Using tblite with GFN1-xTB, the maximum zone-centre phonon frequency without LO shift was computed candidate by candidate to find which of 10 crystals of space group C222 comes to 344.2 cm⁻¹ within 3.0 cm⁻¹. Each candidate's bulk modulus has been obtained in earlier calculations. The values are summarised in the following table.

| candidate | bulk modulus (GPa) |
|---|---|
| Si2Ge3Sn | 73.8 |
| In6P5N | 66.6 |
| Al5InP6 | 69.7 |
| Al6P5N | 72.1 |
| Al6AsP5 | 69.6 |
| Al4Ga2As4PN | 67.1 |
| In6AsP5 | 65.1 |
| AlGa5As6 | 51.6 |
| Al6SbAsP4 | 69.1 |
| In3AsP2 | 62.4 |

For crystals of space group C222, earlier results indicate that the maximum zone-centre phonon frequency without LO shift is mostly higher where the bulk modulus is higher. This relation was used to choose candidates.

1. The search opens with In6P5N, whose maximum zone-centre phonon frequency without LO shift comes out at 386.8 cm⁻¹.
2. Too high. A crystal with a lower bulk modulus is chosen, In3AsP2 (62.4 GPa), and gives 337.3 cm⁻¹.
3. The linear estimate based on the last two results is a bulk modulus of about 63.0 GPa. Of the candidates not yet calculated, In6AsP5 (65.1 GPa) lies nearest and yields 343.2 cm⁻¹.

This matches 344.2 cm⁻¹ within the tolerance, and the search ends with this crystal.